The question is which pressure brings the band gap of TlPbI2Br (Pmmm) to 0.60 eV within 0.03 eV. I calculate this with PBEsol in VASP. I can give results for 0, 0.5, 1, 1.5 and 2 GPa only, since these are the settings at which runs are possible.

The first run, at 1 GPa, gives 0.44 eV. That is too low, and from one run I cannot tell which way to go, so I make a second run at 2 GPa. It gives 0.19 eV. A linear estimate from the last two runs puts the target near 0.36 GPa, so I run at 0.5 GPa, the closest available setting. It gives 0.58 eV. With 0.58 eV at 0.5 GPa, the search ends after three runs.

The following table gives every run from the steps above, listed in the order I ran them.

| pressure (GPa) | band gap (eV) |
|---|---|
| 1 | 0.44 |
| 2 | 0.19 |
| 0.5 | 0.58 |